# Adjustment of biaxial strain in the (001) plane to reach a target band gap in NaCl (rock salt)

The aim is to determine at which biaxial strain in the (001) plane the band gap of NaCl (rock salt) reaches 5.28 eV, within 0.01 eV. This is addressed with calculations at the optB88-vdW level in VASP. Calculations are available only at -1.5, -0.75, 0, +0.75 and +1.5 %.

A first calculation at 0 % yields 5.19 eV. This is below the target. As a single run does not show which direction to take, a second run is made at -1.5 %. It gives 5.28 eV. With this result inside the tolerance, the search is complete after two runs.